Determination of the biaxial strain in its plane at which TaS2 (single layer) attains a prescribed maximum zone-centre phonon frequency without LO shift

Calculations with PBEsol, performed in Quantum ESPRESSO 7.5, are used to find the biaxial strain in its plane that brings the maximum zone-centre phonon frequency without LO shift of TaS2 (single layer) to 394.32 cm⁻¹ within 0.50 cm⁻¹. Only the settings -1.6, -0.8, 0, +0.8 and +1.6 % could be sampled in the runs.

The first calculation, at 0 %, gives 392.79 cm⁻¹.

A second run is required because the first value lies below the target and a single point does not indicate the direction. At −1.6 %, 397.77 cm⁻¹ is obtained.

The last two runs define a straight line that meets the target near −0.49 %. The closest setting that can be used is −0.8 %, which gives 395.44 cm⁻¹.

No setting was found within the tolerance. The target, 394.32 cm⁻¹, falls between the values for the neighbouring settings −0.8 % and 0 %, of which −0.8 % comes closest with 395.44 cm⁻¹. A straight line between them gives the target at approximately −0.46 %.